This section describes a search for the share of Ga replaced by In that brings the volume per atom of Ga3AsP2 (Cc) to 21.0 Å³, with a tolerance of 0.3 Å³. All runs use r2SCAN+rVV10 in the unnamed code. Runs are restricted to the settings 0, 33.3, 66.7, 83.3 and 100 %.

Starting at 100 %, the first result is 26.3 Å³. The first run was made at the extreme setting of the range, and the value obtained there was too high. Only settings on one side remain, so 83.3 % is run next. It gives 25.3 Å³. The last two runs are joined by a straight line, which meets the target at roughly 11 %. A run at 0 %, the nearest available setting, yields 20.8 Å³. The target is thereby met within the tolerance, so no further runs are made.